This search looks for a crystal with a minimum direct gap of 2.085 eV, within 0.100 eV, among 8 crystals of space group Pnma that contain oxygen. Each candidate is calculated separately with LDA as implemented in VASP. Before these calculations, all structures were relaxed with PBE. The following table lists the mean atomic mass, already known, for each candidate.

| candidate | mean atomic mass (u) |
|---|---|
| MgSiO3 | 20.1 |
| NaCdAsO4 | 39.2 |
| HfSO5 | 41.5 |
| Al2SiO5 | 20.3 |
| In2SiO5 | 42.2 |
| NaCaAsO4 | 28.9 |
| Ga2SiO5 | 30.9 |
| TiSO5 | 22.8 |

Earlier results for crystals of space group Pnma that contain oxygen show that those with a higher mean atomic mass mostly have a smaller minimum direct gap. This guides the choice of candidates.

MgSiO3 is calculated first. Its minimum direct gap is 5.512 eV. This is above the target, so a crystal with a higher mean atomic mass is taken next: HfSO5, with a mean atomic mass of 41.5 u. It gives 4.032 eV. With the value too high, the next choice is In2SiO5, whose mean atomic mass of 42.2 u is higher. The calculation gives 2.044 eV. The value is within the tolerance of the target, so this is the crystal that was looked for, and three runs were needed.